Which of 14 films that contain oxygen has an electron affinity of 1.48 eV, within 0.20 eV? The electron affinity is calculated for one candidate at a time with r2SCAN+rVV10 in VASP. The crystal structures used here were relaxed beforehand with r2SCAN.

The following table gives the band gap of the candidates, as obtained in earlier calculations.

| candidate | crystal structure | film | band gap (eV) |
|---|---|---|---|
| LaOF(0001) | R-3m | 13.4 Å | 4.445 |
| GeO2(110) | rutile | 15.6 Å | 2.143 |
| CaMoO4(001) | I4_1/a | 8.5 Å | 3.754 |
| HfMoN2O2(001) | C2/m | 13.0 Å | 1.473 |
| Ta2O5(010) | Pmmn | 19.5 Å | 1.445 |
| ZrO2(010) | P2_1/c | 10.4 Å | 2.426 |
| FeHO2(100) | Pmn2_1 | 8.3 Å | 0.598 |
| MgZnO2(11-20) | P3m1 | 4.9 Å | 2.674 |
| NaReO4(001) | I4_1/a | 11.5 Å | 3.808 |
| Al2CO(11-20) | P-6m2 | 8.6 Å | 2.686 |
| CsClO3(11-20) | R3m | 9.5 Å | 5.868 |
| TiO2(001) | rutile | 7.4 Å | 1.890 |
| MoO2(001) | Fd-3m | 8.1 Å | 0.247 |
| LaVO4(110) | I4_1/amd | 10.5 Å | 3.209 |

Among films that contain oxygen, a larger band gap has mostly gone with a smaller electron affinity in earlier results. This trend guides the choice of candidates.

1. For the first candidate, GeO2(110), the calculation gives 6.03 eV.
2. Because the value is too high, the search turns to CsClO3(11-20), which has a larger band gap (5.868 eV). The calculation gives 0.78 eV.
3. Because the value is too low, the search turns to LaOF(0001), which has a smaller band gap (4.445 eV). The calculation gives 1.39 eV.

This value matches 1.48 eV within the tolerance, so this crystal is the one that was looked for.